Selection of crystals that contain titanium by longitudinal speed of sound

The question addressed here is which of 12 crystals that contain titanium has a longitudinal speed of sound of 5.976 km/s, within 0.080 km/s. The longitudinal speed of sound is calculated for one candidate at a time with PBEsol in VASP. The table below lists the mean nearest-neighbour distance of every candidate, taken from earlier calculations.

| candidate | structure | mean nearest-neighbour distance (Å) |
|---|---|---|
| Ti2NiRh | P4/mmm | 2.60 |
| TiCu | P4/nmm | 2.57 |
| ZrHfTiSiO8 | Imm2 | 1.88 |
| TiAlRu2 | Heusler | 2.61 |
| TiSi | Cmmm | 2.62 |
| HfTiO4 | I4_1md | 1.96 |
| CaTiO3 | R-3 | 1.96 |
| NaCeTi2O6 | Fm-3m | 2.08 |
| ZrTi2B6 | R-3m | 1.98 |
| Ti2GaC | R-3m | 2.27 |
| LuTiN2 | P4/mmm | 2.22 |
| NaTi2BiO6 | Fm-3m | 2.09 |

Among crystals that contain titanium, previous calculations indicate that a larger mean nearest-neighbour distance generally accompanies a lower longitudinal speed of sound. The search is directed accordingly.

1. The search begins with HfTiO4, for which the calculation gives 7.163 km/s.
2. Because this value is above the target, the next calculation concerns LuTiN2, whose mean nearest-neighbour distance is larger, at 2.22 Å. It returns 7.116 km/s.
3. The value lies above the target. The next candidate is therefore TiCu, with a larger mean nearest-neighbour distance of 2.57 Å, and its calculation yields 5.949 km/s.

This crystal is therefore the one sought, and the search concludes.